The goal is a crystal with a band gap of 1.668 eV, within 0.100 eV. The candidates are 15 crystals that contain nitrogen. We compute them one after another with HSEsol in VASP. We used structures relaxed previously with r2SCAN.

We list the candidates together with their known mean atomic masses.

```
candidate          mean atomic mass (u)
ScAl2Ga2InN6 (Cm)                 36.44
TaNbN2 (Imm2)                     75.47
YSc2Al2N5 (R3m)                   30.28
AlIn3PN3 (P3m1)                   55.55
Sc3AlInN5 (Cm)                    34.67
ScAl3N4 (Pm-3m)                   22.74
Ga3AsPN (P3m1)                    54.85
AlGa3P3N (Pmm2)                   42.88
AlN (rock salt)                   20.49
Y3Sc2Ga3N8 (Cm)                   42.37
YSc2In2N5 (I4mm)                  47.85
YSc2In2N5 (R3m)                   47.85
ZrHfN2 (C2/m)                     74.43
ScInN2 (P-3m1)                    46.95
Sc5InN6 (P4/mmm)                  35.30
```

The choice of candidates follows a trend in earlier results for crystals that contain nitrogen. There, a higher mean atomic mass mostly comes with a smaller band gap.

ZrHfN2 is calculated first. The result is 0.000 eV.

This falls short of the target. The next candidate has a lower mean atomic mass. We choose AlIn3PN3, with 55.55 u, which yields 0.000 eV.

The result is too low. We therefore pick a crystal with a lower mean atomic mass: ScAl2Ga2InN6, at 36.44 u. It gives 3.181 eV.

A linear estimate from the last two results suggests a mean atomic mass near 45.53 u. The closest remaining candidate is ScInN2, with 46.95 u. Its result is 1.690 eV.

This crystal is therefore the one sought, and the search ends.